BN (Fmm2): band gap as controlled by strain along [010] under uniaxial stress

The aim is to find the strain along [010] under uniaxial stress at which BN (Fmm2) has a band gap of 3.51 eV (tolerance 0.01 eV). Calculations were run with PBE in ABINIT. All structures were relaxed with rev-vdW-DF2 in an earlier step, and were not relaxed again for these calculations. The available settings are limited to -2, -1, 0, +1 and +2 %.

Run 1 is at 0 % and gives 3.46 eV. As the result falls short of the target and one run cannot indicate the way to go, a further calculation is done at -1 %, with a result of 3.40 eV. Drawing a straight line through the last two results puts the target near +0.8 %. At +1 %, the nearest setting available, the value is 3.51 eV. The value is accepted, being within the tolerance, and the search ends.